Target: a volume per atom of 13.246 Å³ ± 0.090 Å³ for RuO4 (P-43n). The setting varied is pressure, and each run is an r2SCAN+rVV10 calculation in VASP. The available settings are limited to 0, 0.5, 1 and 2 GPa.

The search begins at 0.5 GPa, which yields 13.784 Å³. It is known that pressure lowers the volume per atom. As the value at this point was too high, 1 GPa was chosen next and returned 13.498 Å³.

Moving further in the same direction, to 2 GPa, gives 13.055 Å³. The search closes with no setting found. 2 GPa gives the closest result, 13.055 Å³, and is one of the two neighbouring settings 1 GPa and 2 GPa whose results bracket 13.246 Å³. Joining those results with a straight line gives about 1.57 GPa for the target.